# Matching a wanted mean nearest-neighbour distance within a set of crystals that contain antimony

The target is a mean nearest-neighbour distance of 2.5356 Å, within 0.0400 Å. There are 12 crystals that contain antimony to choose from. Each is calculated in turn with LAK in VASP. All candidates have a known mean atomic mass. The table gives these values.

| candidate | structure | mean atomic mass (u) |
|---|---|---|
| Cs3Sb | Fm-3m | 130 |
| Ga4SbAs3 | P6_3mc | 78 |
| Ga4Sb2AsP | P-42m | 79 |
| GeSb2S4 | I-4m2 | 63 |
| NaSbO3 | R-3 | 39 |
| SbO2 | rutile | 51 |
| PtSb | rock salt | 158 |
| Al4SbP3 | Cm | 40 |
| Ba2AgSbO6 | I4/m | 60 |
| Na3Sb | P6_3/mmc | 48 |
| Ba2BiSbO6 | C2/m | 70 |
| AlSb | zinc blende | 74 |

We choose candidates using a trend in earlier results for crystals that contain antimony. In these, the mean nearest-neighbour distance is mostly larger when the mean atomic mass is higher.

We start with SbO2, which gives 2.1420 Å.

The value falls short of the target. Ga4SbAs3, whose mean atomic mass is higher at 78 u, is calculated next. It gives 2.5310 Å.

This is the crystal we were looking for. No more candidates are needed.